**Finding the biaxial strain in the (001) plane that gives LuIr (CsCl type) a chosen volume per atom**

Our task is to find the biaxial strain in the (001) plane at which LuIr (CsCl type) has a volume per atom of 18.772 Å³, within 0.020 Å³. Calculations with r2SCAN, run in VASP 6.6.1, will answer it. Only the settings -0.5, 0, +0.5 and +1 % are open to calculation, and no values in between can be tried.

We begin at 0 % and obtain 18.669 Å³. So far the value is too low. Physics gives a clear hint here: stretching a crystal usually gives it more volume. Following that hint, we move to +1 % and obtain 18.892 Å³.

The last two points, joined by a straight line, reach the target at about +0.46 %. At +0.5 %, the nearest setting, the result is 18.781 Å³. The search is finished, since this value is close enough to 18.772 Å³. It took three runs.